Which of 9 crystals that contain aluminium has a formation energy of -0.65 eV/atom, within 0.09 eV/atom? We calculate the formation energy for one candidate at a time, with MACE-MPA-0 in MACE 0.3.16. We already know the volume per atom of every candidate from earlier calculations. Here they are.

| candidate | structure | volume per atom (Å³) |
|---|---|---|
| CaHfAl2O6 | I-42m | 10.02 |
| CaAlCuSb2 | P3m1 | 26.50 |
| Zr2AlRu3 | P-3m1 | 16.22 |
| AlGaAsP | R3m | 22.09 |
| Al2Ga2PN3 | Cm | 13.46 |
| AlNiCuRh | Pmm2 | 12.67 |
| LaAl2AsO6 | R32 | 10.73 |
| Hf8Al2C3N3 | P-3m1 | 14.02 |
| Al3In3As4N2 | P3m1 | 21.48 |

For crystals that contain aluminium, earlier results link the two properties: when the volume per atom is larger, the formation energy is mostly higher. We choose candidates with this in mind.

Candidate one is Al3In3As4N2. The calculation gives -0.20 eV/atom.

Above the target. Next comes Zr2AlRu3, with a smaller volume per atom of 16.22 Å³. It gives -0.69 eV/atom.

So this crystal is the one we want. The search ends.